At which biaxial strain in the (001) plane does the band gap of La2MgO4 (I4/mmm) reach 2.43 eV, within 0.01 eV? I answer this question with calculations using LDA (VWN) in FLEUR MaX-R8.1. I did not relax the structures with the method used for the properties but beforehand, with r2SCAN. Calculations are available only at the following settings: -0.8, 0, +0.8 and +1.6 %.

At 0 %, the starting point, the result is 2.33 eV. This is too low. Since one run does not tell me in which direction to move, I made a second run at +0.8 %, which gives 2.38 eV. A straight line through the last two runs reaches the target at about +1.60 %. The nearest available setting is +1.6 %, and there I obtain 2.43 eV. That is close enough to 2.43 eV, and the search is complete.